I look for the pressure that gives FeCo (CsCl type) a lattice parameter a of 2.8118 Å, within 0.0020 Å. Method: MEAM, run in LAMMPS 22 Jul 2025. I have no settings other than 0, 3, 6 and 12 GPa to work with.

I begin with 0 GPa and get 2.8587 Å.

Current result: too high. Because pressure usually shortens the lattice parameters, the next setting is 3 GPa. It gives 2.8458 Å.

The last two points, joined by a straight line, put the target near 10.9 GPa. Closest available: 12 GPa. It gives 2.8120 Å.

That is within the tolerance, so I stop here.